# Identifying a crystal with a specified work function among films that contain magnesium

This section reports on a search among 8 films that contain magnesium for one with a work function of 3.51 eV, with a tolerance of 0.01 eV. Each candidate is calculated in turn with revPBE in SIESTA 5.4.2.

Earlier calculations give the following values of the mean nearest-neighbour distance for the candidates.

\begin{tabular}{lrrr}
\hline
candidate & crystal structure & film & mean nearest-neighbour distance (Å) \\
\hline
Mg6CdAu(10-11) & – & 7 Å, Au at the surface & 2.876 \\
LaMgAlAu(110) & F-43m & 7.6 Å & 3.008 \\
Mg9CdAg2(111) & – & 8 Å, Ag at the surface & 3.058 \\
Mg6CdHg(10-11) & – & 7 Å, Hg at the surface & 2.981 \\
Mg6CdAg(10-11) & – & 7 Å, Ag at the surface & 2.939 \\
Mg9CdHg2(111) & – & 8 Å, Hg at the surface & 3.059 \\
Mg3Cd(111) & – & 8 Å, Cd at the surface & 3.060 \\
Mg9CdBi2(111) & – & 8 Å, Bi at the surface & 3.065 \\
\hline
\end{tabular}

For films that contain magnesium, a larger mean nearest-neighbour distance has mostly been accompanied by a larger work function in earlier results. This relation is used to direct the search. The first candidate is LaMgAlAu(110), whose work function comes out as 3.06 eV. Since the value falls short of the target, the next candidate was chosen with a larger mean nearest-neighbour distance. This is Mg9CdBi2(111), at 3.065 Å, and the result was 3.51 eV. This crystal is therefore the one sought, and the search is concluded after two runs.